**Search over thickness of a film with (100) faces for the density of states near the Fermi level of AlCoAg (I4mm)**

Target: density of states near the Fermi level of AlCoAg (I4mm) at 0.81 states/eV per atom ± 0.02 states/eV per atom. Variable: thickness of a film with (100) faces. Method r2SCAN, program unnamed. Runs are available only at 4.3, 5.8, 7.2 and 8.7 Å.

At 8.7 Å: 0.72 states/eV per atom.

Result of the first run is below the target. That run already sat at the limit of the range, so the search can only move one way. 7.2 Å gives 0.81 states/eV per atom. This is within the tolerance around the target of 0.81 states/eV per atom, so the search ends here after two runs.